We look among 12 single layers for an electron affinity of 1.70 eV within 0.10 eV, calculating one candidate after another with PBE in PySCF. The crystal structures were relaxed beforehand with PBEsol. Earlier calculations give the band gap of each candidate:

```
candidate	band gap (eV)
MnBi2S4	0.90
CrBr2Cl	1.75
WTe2	1.22
CdBiSbTe4	0.62
SnPbO2	2.69
Ti2SeS3	0.39
InTe	1.73
PbO	2.89
ZnBiSbTe4	0.39
Na2SnH6O6	4.20
CrBr3	1.75
W3MoS8	1.90
```

In earlier results for single layers, band gaps and electron affinities mostly move in opposite directions, a larger band gap going with a smaller electron affinity. This guides the choice. Ti2SeS3 comes first and yields 5.83 eV. Too high. Next is Na2SnH6O6, whose band gap is larger (4.20 eV). Result: 1.71 eV. The result meets 1.70 eV within the tolerance, and this crystal is the one looked for.